## Finding the shear strain between [001] and [100] that gives Ti2SiGe (Pmmm) a chosen Fermi velocity

For Ti2SiGe (Pmmm), the Fermi velocity should reach 3.52 ×10⁵ m/s, within 0.01 ×10⁵ m/s. The task is to find the shear strain between [001] and [100] at which this happens. Each run is a PBEsol calculation in FLEUR MaX-R8.1. A relaxation with r2SCAN was done first. The calculations here use the resulting structures. The calculations can only be done at 0, +1.5, +3 and +4.5 %.

The search begins at 0 %. Here the result is 3.57 ×10⁵ m/s. A value above the target at the end of the range leaves only one direction open. The run with +3 % comes next and gives 3.52 ×10⁵ m/s. This is within the tolerance. The search is complete.